## KLaTe2 (R-3m): minimum direct gap controlled by strain along [1-100] under uniaxial stress

Question: at which strain along [1-100] under uniaxial stress does the minimum direct gap of KLaTe2 (R-3m) reach 1.99 eV, within 0.01 eV? Calculations with PBEsol+D3 in GPAW answer it. Structures had been relaxed with PBEsol before these calculations. Only the settings -3, -2, -1 and 0 % are available for runs.

The first run, at 0 %, gives 2.02 eV. An extreme setting was tried first, and its value is too high. The search therefore moves to the remaining side, starting with -1 %, which yields 1.97 eV. Neither -1 % nor 0 %, which are neighbours, gives a result within the tolerance of the target, although 1.99 eV lies between their results. The best is -1 % at 1.97 eV. Interpolating linearly gives about -0.6 % for the target.